The question here is which biaxial strain in the (001) plane brings the density of PtW3 (Pm-3n) to 19.39 g/cm³, within 0.04 g/cm³. We answer it with PBEsol calculations in VASP. Results can be obtained for -1, 0, +1 and +2 % and nothing in between.

To begin with, a run at 0 % gives 19.96 g/cm³. The value so far is too high. Since stretching a crystal usually lowers its density, the next setting to try is +1 %, which gives 19.67 g/cm³. Drawing a straight line through the last two results puts the target near +2.0 %. We take +2 %, the closest setting on offer, and get 19.39 g/cm³. This meets the target of 19.39 g/cm³ within the tolerance, so no further runs are needed. In all, the search took three runs.